**Searching crystals of space group P4/mmm that contain carbon for a chosen density of states near the Fermi level**

We looked among 9 crystals of space group P4/mmm that contain carbon for one whose density of states near the Fermi level came to 0.142 states/eV per atom, within 0.009 states/eV per atom, calculating one candidate after another with rev-vdW-DF2 in CP2K 2026.2. The table below shows the mean nearest-neighbour distance for every candidate, taken from earlier calculations.

```json
[
  {"candidate": "TiNbCN", "mean nearest-neighbour distance (Å)": 2.1862},
  {"candidate": "HfTaC2", "mean nearest-neighbour distance (Å)": 2.2578},
  {"candidate": "TiAlC2", "mean nearest-neighbour distance (Å)": 2.1504},
  {"candidate": "Hf2CN", "mean nearest-neighbour distance (Å)": 2.2845},
  {"candidate": "ZrTiC2", "mean nearest-neighbour distance (Å)": 2.2636},
  {"candidate": "ZrHfC2", "mean nearest-neighbour distance (Å)": 2.3355},
  {"candidate": "ZrNbC2", "mean nearest-neighbour distance (Å)": 2.2890},
  {"candidate": "HfNbCN", "mean nearest-neighbour distance (Å)": 2.2387},
  {"candidate": "ZrNbCN", "mean nearest-neighbour distance (Å)": 2.2583}
]
```

For crystals of space group P4/mmm that contain carbon, earlier results suggested that a larger mean nearest-neighbour distance usually meant a lower density of states near the Fermi level, so the search followed that lead. The calculation for ZrNbC2, the first candidate, gave 0.318 states/eV per atom. That was too high, so the next candidate had a larger mean nearest-neighbour distance: ZrHfC2, with 2.3355 Å. It gave 0.138 states/eV per atom. The search stopped at ZrHfC2, whose value of 0.138 states/eV per atom met the target. It had taken two runs.